## Screening crystals of space group I4/mmm for a target maximum zone-centre phonon frequency without LO shift

Task: find which of 10 crystals of space group I4/mmm has a maximum zone-centre phonon frequency without LO shift of 869.86 cm⁻¹, within 30.00 cm⁻¹. Maximum zone-centre phonon frequency without LO shift calculated one candidate at a time with PBE in GPAW. Mean atomic mass of each candidate, already known:

| candidate | mean atomic mass (u) |
|---|---|
| Zr2Au | 126 |
| Cr2Al | 44 |
| Zr2Ag | 97 |
| VNi2 | 56 |
| CaPd2Si2 | 62 |
| BaC2 | 54 |
| SrO2 | 40 |
| Nb2Mo | 94 |
| Zr2Cu | 82 |
| YAg2 | 102 |

Previous results for crystals of space group I4/mmm: higher mean atomic mass, mostly lower maximum zone-centre phonon frequency without LO shift. Used to order the candidates.

The first candidate, Zr2Au, gives 207.52 cm⁻¹.

This is too low, so the next candidate has a lower mean atomic mass: Nb2Mo, with 94 u. It gives 217.80 cm⁻¹.

Below target, so lower mean atomic mass next: VNi2, mean atomic mass 56 u, gives 267.42 cm⁻¹.

To bring the result up, SrO2 is calculated next, with a lower mean atomic mass of 40 u. It gives 888.87 cm⁻¹.

This is the crystal sought. Search closed.